The question is which strain along [110] under uniaxial stress gives BaSrTi2O6 (Fm-3m) a volume per atom of 12.604 Å³, within 0.007 Å³. It is answered by calculations with PBE, carried out in Quantum ESPRESSO 7.5. Calculations are available only at the following settings: -1, -0.5, 0, +0.5 and +1 %.

The first setting tried is +1 %, and the value there is 12.726 Å³. The next run uses +0.5 % and gives 12.691 Å³. This choice follows from the value so far being too high, since stretching a crystal usually gives it more volume. This is closer, but not yet close enough, so −0.5 % is tried next, further in the same direction. It gives 12.622 Å³. The last step went the right way but not far enough, so the next run is at −1 %. It gives 12.588 Å³. The target of 12.604 Å³ is bracketed by the neighbouring settings −1 % and −0.5 %, but neither result lies within the tolerance. The closest is −1 %, which gives 12.588 Å³. A linear interpolation between the two results suggests that the target would be reached at around −0.76 %. No setting is therefore selected.